We search for the biaxial strain in the (001) plane that brings the density of AlIn2SbP2 (I-4m2) to 4.448 g/cm³, with a tolerance of 0.004 g/cm³. Each run uses PBE in VASP. Only the settings -0.75, 0, +0.75 and +1.5 % are available for runs.

The first run, at 0 %, gives 4.478 g/cm³. The value so far is too high. Since stretching a crystal usually lowers its density, the next run uses +0.75 %. It gives 4.449 g/cm³. The result lies within the tolerance, and the target of 4.448 g/cm³ is met after two runs.